## Search for the share of S replaced by P at which NbWS4 (sheet) reaches a given distance to the site's neighbours

Goal: a distance to the site's neighbours of 2.4442 Å for NbWS4 (sheet), within 0.0005 Å, by varying the share of S replaced by P. All runs use GFN1-xTB in tblite 0.8.0. Only the settings 0, 4.17, 6.25 and 12.5 % are available for runs.

At 0 %, the first calculation gives 2.4346 Å.

The first run used an end of the available range and gave a value below the target. Only settings on one side remain, so 6.25 % is run next. It gives 2.4416 Å.

Since the last step fell short, the next run goes on to 12.5 % and gives 2.4444 Å.

With this result inside the tolerance, the search for 2.4442 Å is complete.

Interpolated setting for exactly 2.4442 Å: about 12.05 %.